## Ba2TaAlO6 (P4/mmm): reaching a target minimum direct gap by varying the shear strain between [100] and [001]

The aim is a minimum direct gap of 1.319 eV for Ba2TaAlO6 (P4/mmm), within 0.005 eV, by changing the shear strain between [100] and [001]. Each setting was calculated with PBE, using VASP. Keep in mind that we can only run the calculations at 0, +1.8, +3.6 and +5.4 %, so the answer has to be one of those settings.

At 0 %, the starting point, the result is 1.380 eV. Starting at an extreme setting has a useful consequence here: the value was too high, so every remaining candidate lies on the same side. The next run used +3.6 % and returned 1.322 eV. This is close enough to the target of 1.319 eV, and the search ends after two runs.